The aim is to find the biaxial strain in the (100) plane at which the maximum zone-centre phonon frequency without LO shift of BaO2 (I4/mmm) reaches 919.9 cm⁻¹, within 1.0 cm⁻¹. Calculations with PBEsol in VASP answer this. Only the settings -1.6, -0.8, 0, +0.8 and +1.6 % are accessible in the calculations.

The first run, at +1.6 %, gives 909.1 cm⁻¹.

The first run was made at an extreme setting. Its result was too low. This left only the settings on one side as candidates. The next choice was +0.8 %, which gave 914.0 cm⁻¹.

The last two runs suggest, by a linear estimate, a setting of about -0.16 %. The closest available one is 0 %. It gives 919.4 cm⁻¹.

This result lies within the tolerance, so the search ends here.

The runs described above are summarised below in chronological order.

```
strain (%)  max. phonon at Γ, no LO shift (cm⁻¹)
1.6                                        909.1
0.8                                        914.0
0                                          919.4
```